This entry records a search over share of Sb replaced by P for ZnSnSb2 (I-42d). The target is a mean nearest-neighbour distance of 2.49 Å, within 0.01 Å, and each run is an r2SCAN calculation in VASP 6.6.1. The available runs cover 0, 25, 50, 87.5 and 100 % and nothing in between.

My first calculation is at 25 %. It gives 2.53 Å.

The value is too high. With a single run I cannot tell the direction, so I make a second run at 50 %, which gives 2.49 Å.

This lies close enough to the target of 2.49 Å, and I stopped after two runs.